### Matching a required bulk modulus among crystals that contain titanium

Which of 12 crystals that contain titanium has a bulk modulus of 192.0 GPa, within 6.0 GPa? The bulk modulus is calculated with PET-OMat-S in UPET, one candidate at a time.

The mean nearest-neighbour distance of each candidate is known from earlier calculations and is listed below.

```
candidate   structure  mean nearest-neighbour distance (Å)
ZrTi2N3          Cmmm                                 2.15
Ti2PN            R-3m                                 2.24
Ti2AlSb          Pmmm                                 2.83
TiTa4Al18W       Cmmm                                 2.71
TiMoCS          P-6m2                                 2.24
BaTiAg2S4        I222                                 2.46
Ti2VC2N          I4mm                                 2.11
Ti2ZnSn          Pmmm                                 2.83
HfTi2MoO8          P2                                 1.96
HfTi2N3         P-3m1                                 2.17
TiMn2MoO6          R3                                 2.01
TiPdSi4          R-3m                                 2.48
```

Earlier results for crystals that contain titanium show that those with a larger mean nearest-neighbour distance mostly have a lower bulk modulus. This guides the choice among the candidates.

Starting with Ti2VC2N, the result is 265.2 GPa.

To lower the result, a crystal with a larger mean nearest-neighbour distance is taken: BaTiAg2S4 (2.46 Å). Its result is 35.5 GPa.

Too low, so the search moves to a smaller mean nearest-neighbour distance. The choice is ZrTi2N3, with 2.15 Å, which gives 246.5 GPa.

Too high, so the search moves to a larger mean nearest-neighbour distance. The choice is Ti2PN, with 2.24 Å, which gives 191.2 GPa.

The result lies within the tolerance, so this crystal is the one sought. The search took four runs.